# Finding the thickness of a film with (10-11) faces at which Bi (R-3m) reaches a target surface energy

At which thickness of a film with (10-11) faces does the surface energy of Bi (R-3m) reach 0.233 J/m², within 0.004 J/m²? I answer this with PBE calculations in FLEUR. I can run calculations only at the following settings: 7.5, 11.3, 15.1 and 18.9 Å.

My first run is at 18.9 Å. It gives 0.316 J/m². My first run used the setting at one end of the range, and its result came out too high. That leaves only settings on one side, so I ran 15.1 Å next, which gives 0.295 J/m². The value moved the right way but stopped short, so I try 11.3 Å, further along. It gives 0.268 J/m². That moved toward the target without reaching it. The next run is further on, at 7.5 Å, and gives 0.235 J/m². This meets the target within the tolerance, which ends the search after four runs.